### Search among crystals of two elements for a prescribed minimum direct gap

The search concerns which of 13 crystals of two elements has a minimum direct gap of 6.9 eV to within 0.2 eV. Candidates are evaluated one by one using r2SCANh in VASP. Prior to these calculations, all structures were relaxed with PBE.

The candidates are listed below together with their known mean atomic masses.

```json
[
  {"candidate": "ScN", "structure": "zinc blende", "mean atomic mass (u)": 29},
  {"candidate": "Ta2O5", "structure": "I4/mmm", "mean atomic mass (u)": 63},
  {"candidate": "TiO2", "structure": "Pnma", "mean atomic mass (u)": 27},
  {"candidate": "SiO2", "structure": "P4_2/mnm", "mean atomic mass (u)": 20},
  {"candidate": "TiO2", "structure": "Pbcn", "mean atomic mass (u)": 27},
  {"candidate": "Si3Ge", "structure": "P-3m1", "mean atomic mass (u)": 39},
  {"candidate": "InSb", "structure": "wurtzite", "mean atomic mass (u)": 118},
  {"candidate": "Ta2O5", "structure": "Pbam", "mean atomic mass (u)": 63},
  {"candidate": "Ta2O5", "structure": "Cmmm", "mean atomic mass (u)": 63},
  {"candidate": "CuCl", "structure": "wurtzite", "mean atomic mass (u)": 49},
  {"candidate": "ScN", "structure": "P6_3/mmc", "mean atomic mass (u)": 29},
  {"candidate": "TiO2", "structure": "P4_2/mnm", "mean atomic mass (u)": 27},
  {"candidate": "InN", "structure": "wurtzite", "mean atomic mass (u)": 64}
]
```

In previous results for crystals of two elements, the mean atomic mass and the minimum direct gap tend to move in opposite directions, so a higher mean atomic mass is taken to indicate a smaller minimum direct gap when candidates are selected. For ScN (P6_3/mmc), chosen as the starting candidate, the minimum direct gap is found to be 2.3 eV. As the result is too low, SiO2 is calculated next, its mean atomic mass of 20 u being lower. It yields 7.0 eV. This crystal is therefore the one sought, and the search was ended after two runs.